At which biaxial strain in the (100) plane does Lu2Si2O7 (C2/m) reach an in-plane stress of 4.57 GPa, within 0.60 GPa? We answer that by running PET-MAD-S 1.6 calculations in UPET 0.3.1. Keep in mind that the choices are -3, -1.5, +1.5 and +3 %. We can't do a run at any other setting.

The first run, at -3 %, gives -6.45 GPa. We know that more stretching needs more tensile stress. With the current value too low, the sensible next step is +1.5 %, and that gives 3.10 GPa.

Right direction, not enough. Next we try +3 %, further along, and get 6.18 GPa. We end up between +1.5 % and +3 %, two adjacent settings whose results straddle 4.57 GPa. Neither is close enough. If we pick the nearer, that's +1.5 % at 3.10 GPa, and a straight line between the two results crosses the target at around +2.2 %.

For reference, this is the full list of runs, kept in the order we ran them.

<table>
<tr><th>strain (%)</th><th>in-plane stress (GPa)</th></tr>
<tr><td>-3</td><td>-6.45</td></tr>
<tr><td>1.5</td><td>3.10</td></tr>
<tr><td>3</td><td>6.18</td></tr>
</table>